Which of 10 films with (11-20) faces has a surface energy of 1.97 J/m², within 0.07 J/m²? To answer this, we run PBE calculations in GPAW, one candidate at a time. The table below lists the mean nearest-neighbour distance for each candidate, taken from earlier calculations.

```
candidate        crystal structure   film  mean nearest-neighbour distance (Å)
ZnCuSeS(11-20)                P3m1  3.8 Å                                2.233
CsKBr2(11-20)                 R-3m  5.0 Å                                3.241
Cd3SeS2(11-20)                P3m1  4.3 Å                                2.498
CsMgCl3(11-20)            P6_3/mmc  7.5 Å                                2.694
Ga2InAs3(11-20)               P3m1  6.3 Å                                2.516
TaVC2(11-20)                  R-3m  6.2 Å                                2.039
WSiC2(11-20)                   R3m  7.8 Å                                1.900
TaGaC2(11-20)                  R3m  8.6 Å                                2.005
K4ZnP2(11-20)                 R-3m  5.7 Å                                2.772
K2Ge2CS(11-20)                P3m1  7.0 Å                                2.436
```

To choose the next candidate, I rely on earlier results for films with (11-20) faces: those with a larger mean nearest-neighbour distance mostly have a lower surface energy.

1. We start with Cd3SeS2(11-20), whose surface energy comes out at 0.25 J/m².
2. Because the result is too low, we move to a smaller mean nearest-neighbour distance and choose WSiC2(11-20) (1.900 Å). Its result is 1.91 J/m².

This matches 1.97 J/m² within the tolerance, so the search ends here after two runs.